# Search among crystals of space group C222 that contain oxygen for a given band gap

Target: a band gap of 4.3 eV, within 0.2 eV, among 12 crystals of space group C222 that contain oxygen. Calculations run one candidate at a time, with PBE in SIESTA 5.4.2. Each candidate and its volume per atom, computed earlier:

```
candidate  volume per atom (Å³)
HfTi2GeO8                12.271
ZrSi2O6                  17.477
Ge2SnO6                  18.885
TiNb2VO8                 12.521
ZrHf2TiO8                13.736
TiSi2O6                  15.996
Ti2GeO6                  19.079
Ti2SnO6                  21.091
ZrGe2O6                  19.935
TaNbV2O8                 12.459
Hf2GeO6                  22.080
ZrHfTi2O8                13.100
```

For crystals of space group C222 that contain oxygen, earlier calculations found a larger band gap mostly where the volume per atom is larger. The next candidate is picked on that basis.

The search begins with Ti2SnO6, whose band gap is 3.2 eV. That is below the target, so the next candidate should have a larger volume per atom: Hf2GeO6, whose volume per atom is 22.080 Å³. It gives 4.3 eV. This is the crystal sought, and the search ends.